### Search among crystals of space group P3m1 for a target minimum direct gap

Of 11 crystals of space group P3m1, which reaches a minimum direct gap of 1.42 eV, within 0.08 eV? Calculations with PBEsol in the unnamed code answer this, one candidate at a time.

For all candidates the mean atomic mass is known and listed below.

```
candidate      mean atomic mass (u)
Si7Ge5                           47
AlGa3P4                          45
AlIn2As3                         80
Sr4AlGa3Si4H4                    44
Zn6Te3Se2S                       80
ScGaN2                           36
AlGa5As5P                        65
TiSi5C6                          22
SiSn2CO8                         34
Mg8Se3S5                         37
AlGa2N3                          35
```

Within crystals of space group P3m1, earlier results show mean atomic mass and minimum direct gap mostly moving in opposite directions, a higher mean atomic mass with a smaller minimum direct gap. This guides the search. The search starts with Zn6Te3Se2S, which gives 0.42 eV. The value lies below the target, so AlGa5As5P is chosen for its lower mean atomic mass, 65 u. It yields 0.65 eV. The result lies below the target, so Si7Ge5 is tried next, as its mean atomic mass is lower (47 u). It gives 0.82 eV. The value falls short of the target, so the next candidate has a lower mean atomic mass. SiSn2CO8, at 34 u, gives 1.31 eV. The value lies below the target, so TiSi5C6 is chosen for its lower mean atomic mass, 22 u. It yields 1.48 eV. That is close enough to the target, and this crystal is the one looked for.